Which biaxial strain in the (11-20) plane gives InCuO2 (R-3m) the wanted maximum zone-centre phonon frequency without LO shift

For InCuO2 (R-3m), we vary the biaxial strain in the (11-20) plane and calculate the maximum zone-centre phonon frequency without LO shift with PET-OMAD-S in UPET 0.3.1 until it meets 649.51 cm⁻¹, within 2.00 cm⁻¹. For this question, the workflow performs runs at 0, +0.75, +1.5 and +2.25 % and at no intermediate setting.

The first run, at +2.25 %, gives 611.13 cm⁻¹. Because the first run already sits at an extreme setting and its value is too low, the search can only move in one direction. The next run takes +1.5 % and yields 624.59 cm⁻¹. A linear estimate from the last two runs puts the target near +0.11 %. We run at 0 %, the closest available setting, and obtain 650.56 cm⁻¹. That is within the tolerance, which ends the search after three runs.